I wanted to know at which biaxial strain in the (001) plane the mean nearest-neighbour distance of Ta2Nb3C2N3 (Amm2) would come to 2.2457 Å, within 0.0010 Å. This was worked out with r2SCAN calculations in VASP. We were able to run the calculations at -1, 0, +1 and +2 % and at no other settings.

At 0 %, the first calculation gave 2.2300 Å.

At this point the value was too low. From physics, stretching a crystal usually moves its atoms apart. Following this, +2 % was run next and gave 2.2458 Å.

The result was within the tolerance, and the search ended here after two runs.